## The mean nearest-neighbour distance of crystals of three elements and the search for a target value

We look among 9 crystals of three elements for one with a mean nearest-neighbour distance of 2.8951 Å, within 0.0200 Å. The mean nearest-neighbour distance is calculated with PBEsol in SIESTA, one candidate after another.

The mean atomic mass of each candidate is already known and is listed in the table below.

\begin{tabular}{lr}
\hline
candidate & mean atomic mass (u) \\
\hline
GaCuS2 (R-3m) & 49.3 \\
Ta3CN2 (Amm2) & 97.1 \\
MgSiP2 (R-3m) & 28.6 \\
ZnRu2Ge (P4/mmm) & 85.0 \\
MgSc2S4 (spinel) & 34.6 \\
CdAuSn (P6\_3/mmc) & 142.7 \\
Co2NiSi6 (Cmmm) & 38.3 \\
K3NbO8 (I-42m) & 28.2 \\
ZrTiO4 (P2/c) & 33.8 \\
\hline
\end{tabular}

Earlier results for crystals of three elements show that those with a higher mean atomic mass mostly have a larger mean nearest-neighbour distance. We use this to guide the choice among the candidates. Starting with Ta3CN2, we obtain a mean nearest-neighbour distance of 2.0823 Å. To raise the value, the next candidate is CdAuSn, with a higher mean atomic mass, namely 142.7 u. Its result is 2.8876 Å. This time the target is met. CdAuSn gives 2.8876 Å, found after two runs.